We search 11 crystals that contain boron for a minimum direct gap of 2.816 eV, within 0.100 eV. The calculations use LAK in VASP. One candidate is done at a time. Before these calculations, the structures were relaxed with r2SCAN.

The table gives the mean atomic mass, known for all candidates.

\begin{tabular}{lr}
\hline
candidate & mean atomic mass (u) \\
\hline
NaCdBO3 (C2/c) & 32.4 \\
In4BP5 (Cm) & 62.5 \\
NaCaBO3 (C2/c) & 20.3 \\
B5SbAsP3 (R3m) & 34.4 \\
FeB2 (Pnma) & 25.8 \\
BSi2As (I-42d) & 35.5 \\
Al2InBAs4 (Cm) & 59.9 \\
Al2B3N5 (R3m) & 15.6 \\
B4PN3 (Cm) & 14.5 \\
Al2InBN4 (Cm) & 29.5 \\
AlBAs2 (I2\_12\_12\_1) & 46.9 \\
\hline
\end{tabular}

Earlier results for crystals that contain boron show a trend. Those with a higher mean atomic mass mostly have a smaller minimum direct gap. This guides the choice.

Start with AlBAs2. Result: 1.559 eV. The last result is too low. So a crystal with a lower mean atomic mass is next: NaCdBO3, with 32.4 u. It gives 2.824 eV. The tolerance is met, so this is the crystal we wanted.